For AlAs (zinc blende) we search for the share of As replaced by Sb that gives a bulk modulus of 54.79 GPa within 1.00 GPa. Each run is a PET-OMAD-S calculation in UPET 0.3.1. Calculations can be done at 0, 25, 50, 75 and 100 %, and at no other setting.

Our first setting is 100 %. It gives 47.47 GPa. The first run sat at one end of the available range and came out too low, so only settings on one side remain. The next run uses 50 % and gives 57.59 GPa.

Fitting a straight line to the last two runs gives an estimate of about 64 %. We take 75 %, as close as we can get, and obtain 54.45 GPa. That is within the tolerance, so the search ends here.